The task is to locate the strain along [001] under uniaxial stress at which AlF3 (ReO3 type) reaches a birefringence of 0.0059, with a tolerance of 0.0007. Calculations were done with PBEsol in Quantum ESPRESSO. Runs are available only at -1.5, 0, +1.5 and +3 %.

First, at 0 %: 0.0000.

That is too low, and one run does not show which way to go. A second run at -1.5 % gives -0.0036.

The next setting comes from a straight line through the last two runs, which hits the target at roughly +2.5 %. Nearest available is +3 %, with 0.0072.

The runs at 0 % and +3 % fall on either side of the target. At +1.5 %, in between, the value is 0.0036.

For the neighbouring settings +1.5 % and +3 %, the results sit on either side of 0.0059, but neither lies within tolerance. The search closes here without a match. Nearest is +3 % at 0.0072, and linear interpolation suggests about +2.5 %.